Let me now determine at which pressure the lattice parameter c of Hf3Nb2WN6 (Cmmm) equals 4.3867 Å to within 0.0040 Å. I calculate it with PBEsol, running VASP 6.6.1. Runs are possible at 0, 5, 10 and 20 GPa, and at no other settings.

My first calculation is at 0 GPa. It gives 4.4304 Å. The value so far is too high. Since pressure usually shortens the lattice parameters, I move to 10 GPa, which gives 4.3858 Å. That meets the target 4.3867 Å within the tolerance, and I stop.